**Adjustment of pressure to reach a prescribed effective hole mass for AsS (C2/c)**

Sought is the pressure at which AsS (C2/c) has an effective hole mass of 0.581 mₑ, within 0.006 mₑ. Calculations with r2SCAN in VASP 6.6.1 are used. The crystal structures were relaxed with rev-vdW-DF2 before these calculations. The settings available for runs are limited to 0, 1.5, 3 and 4.5 GPa.

The calculation at 4.5 GPa yields 0.568 mₑ. A result below the target was obtained at the very first setting, which lay at one end of the range. Only one direction was therefore left open, and 3 GPa was run next, giving 0.596 mₑ. The target of 0.581 mₑ is bracketed by the adjacent settings 3 GPa and 4.5 GPa, neither of which is close enough. The best available result is therefore 0.568 mₑ, from 4.5 GPa. A straight line between the two results reaches 0.581 mₑ at approximately 3.8 GPa.